I ran LDA+SOC in GPAW 26.7.0 to find the pressure at which InSbAsP (R3m) reaches a Fermi velocity of 5.32 ×10⁵ m/s. The tolerance was 0.08 ×10⁵ m/s. The geometries come from an earlier relaxation with r2SCAN+rVV10. That is not the method behind the values here. The settings available to me are 0, 1, 2 and 4 GPa, and nothing in between.

At 0 GPa, the first result is 3.86 ×10⁵ m/s. My first run sat at the very end of the available settings. Its value came out too low. So the search can only move in one direction. I ran 1 GPa next. The result is 4.56 ×10⁵ m/s.

Drawing a straight line through the last two points puts the target near 2.1 GPa. The nearest setting I can use is 2 GPa. It gives 5.00 ×10⁵ m/s. The last step helped, but not enough. 4 GPa, further along, gives 5.37 ×10⁵ m/s. That is close enough to the target of 5.32 ×10⁵ m/s, and I stopped there.